Selecting from crystals of space group Pm that contain sulfur a crystal of given minimum direct gap

Among 11 crystals of space group Pm that contain sulfur, we seek one whose minimum direct gap is 0.35 eV within 0.07 eV, calculating candidates one by one with PBEsol in VASP 6.6.1. For each candidate the volume per atom has been computed before, and the results are set out here.

| candidate | volume per atom (Å³) |
|---|---|
| Zn4Te2SeS | 24.294 |
| MgZnCd2S4 | 22.791 |
| GeSnS2 | 21.232 |
| Zn6Te3Se2S | 24.466 |
| Mg3CdHgSe4S | 26.362 |
| Cd6Te3Se2S | 30.436 |
| Cd2SeSO6 | 13.096 |
| Mg2ZnCdS4 | 22.200 |
| Cd2SeS | 26.479 |
| Tl2S3N2O3 | 19.588 |
| Zn3HgSeS3 | 21.431 |

Among crystals of space group Pm that contain sulfur, a larger volume per atom has generally gone together with a smaller minimum direct gap in earlier results. The search makes use of this.

The calculation for Mg2ZnCdS4, the first candidate, yields 2.00 eV.

As the result exceeds the target, the next candidate should have a larger volume per atom. Cd6Te3Se2S, with 30.436 Å³, yields 0.37 eV.

Cd6Te3Se2S meets the target with 0.37 eV, after two runs.